In this example we have 12 crystals of space group P6_3mc and want to find one whose minimum direct gap is 0.909 eV, within 0.100 eV. The minimum direct gap is calculated for one candidate at a time, using HSE06 in VASP. The structures used here were not relaxed with the same method but had been relaxed beforehand with r2SCAN. To guide the search, we use the mean atomic mass, which is already known for every candidate and is listed in the following table.

```json
[
  {"candidate": "AlGaInP3", "mean atomic mass (u)": 51},
  {"candidate": "Ga4SbAs3", "mean atomic mass (u)": 78},
  {"candidate": "SrSnS3", "mean atomic mass (u)": 61},
  {"candidate": "SnC", "mean atomic mass (u)": 65},
  {"candidate": "CaAlBiO", "mean atomic mass (u)": 73},
  {"candidate": "CaAlSbO", "mean atomic mass (u)": 51},
  {"candidate": "CaAlPO", "mean atomic mass (u)": 29},
  {"candidate": "SiGe3", "mean atomic mass (u)": 61},
  {"candidate": "Mg2ZnO3", "mean atomic mass (u)": 27},
  {"candidate": "CuTeCN", "mean atomic mass (u)": 54},
  {"candidate": "LiBeSb", "mean atomic mass (u)": 46},
  {"candidate": "SrSnO3", "mean atomic mass (u)": 51}
]
```

A helpful pattern comes from earlier results for crystals of space group P6_3mc: when the mean atomic mass is higher, the minimum direct gap is mostly smaller. We use this to decide where to look. We begin with AlGaInP3, whose minimum direct gap comes out as 1.919 eV. This is too high, so we next try a crystal with a higher mean atomic mass: SnC, whose mean atomic mass is 65 u. It gives 1.679 eV. Since the result is too high, the next candidate should have a higher mean atomic mass. CaAlBiO, at 73 u, gives 1.427 eV. The result is too high. Following our rule, we turn to Ga4SbAs3, which has a higher mean atomic mass of 78 u, and obtain 0.914 eV. This result, 0.914 eV for Ga4SbAs3, is close enough to 0.909 eV, so the search is complete after four runs.